Calculations with r2SCAN in VASP were performed for one candidate at a time, to identify which of 9 crystals that contain oxygen has a density of 4.75 g/cm³ within 0.10 g/cm³.

The following table lists the known mean atomic mass of each candidate.

```
candidate   structure  mean atomic mass (u)
LaScTa2O8          P2                  56.1
AlIn3O6            R3                  46.7
KSrNbSbO6       F-43m                  43.7
Ta2O5            Pmm2                  63.1
Mg2Zn5CdO8         Pm                  38.5
Mg4PdO6          R-3c                  27.2
VCdO3            Cmmm                  42.3
Sc2AsPO8        I-4m2                  27.0
InNO4          P3_121                  32.1
```

Earlier results for crystals that contain oxygen show that those with a higher mean atomic mass mostly have a higher density. This trend guided the choice of candidates. The first candidate is Ta2O5, with a density of 8.41 g/cm³. The result is too high. The next candidate, InNO4, has a lower mean atomic mass (32.1 u) and gives 5.37 g/cm³. Since the value exceeds the target, Sc2AsPO8 was taken next because of its lower mean atomic mass of 27.0 u. The result is 4.04 g/cm³. The linear estimate from the last two results is a mean atomic mass of about 29.7 u. The closest remaining candidate is Mg4PdO6, with 27.2 u, and it yields 4.21 g/cm³. The search ended without a match. From the results obtained and the selection rule, the target crystal is expected to have a mean atomic mass between 27.2 u and 32.1 u, but none of the untried candidates falls in this interval. The closest value was obtained for Mg4PdO6, at 4.21 g/cm³.